**The band gap of crystals of space group Imm2 and the search for a target value**

This search looked for a crystal among 12 crystals of space group Imm2 with a band gap of 2.608 eV, within 0.100 eV. The band gap was computed one candidate at a time, with LAK in VASP. The crystal structures used here had been relaxed beforehand with PBEsol. The table below gives the mean atomic mass of every candidate, which was known before the search.

```
candidate,mean atomic mass (u)
AlIn2As3,80
SbAsTe2Se,106
SiGe2SnO8,35
BaSrRu2O6,52
SnPb2TeSe2,136
AlIn2N3,50
Ga2In3AsP4,68
Ga2In3AsN4,61
AlIn2P3,58
Ba3SrBiSb,138
ScAlInN3,38
AlIn2Sb3,104
```

The choice was guided by earlier results for crystals of space group Imm2, in which a higher mean atomic mass was mostly found together with a smaller band gap.

The first candidate was AlIn2N3, with a calculated band gap of 1.289 eV.

This was too low, so a crystal with a lower mean atomic mass was chosen next: SiGe2SnO8, whose mean atomic mass was 35 u. It gave 2.878 eV.

A linear estimate from the last two results placed the target at a mean atomic mass of about 38 u. The nearest candidate left was ScAlInN3 (38 u), which gave 2.663 eV.

Since this was close enough to 2.608 eV, this crystal was the one looked for and the search ended after three runs.